We want to find the pressure at which SiO2 (P3_221) has a lattice parameter a of 4.68 Å, allowing 0.02 Å either way. Each run is a calculation with non-SCC DFTB in DFTB+ 25.1. Runs are available at 0, 4, 8 and 16 GPa and at no other settings.

Starting at 0 GPa, the calculation returns 4.90 Å. The value so far is too high. We know that pressure usually shortens the lattice parameters, so the next setting to try is 4 GPa. It gives 4.72 Å. The last step went the right way but not far enough, so we go further, to 8 GPa. This gives 4.61 Å. None of the available settings gives a result within the tolerance. The target of 4.68 Å falls between the results for 4 GPa and 8 GPa, which are neighbours. The closest is 4 GPa, with 4.72 Å. Linear interpolation between the two results suggests the target would be met at about 5.5 GPa.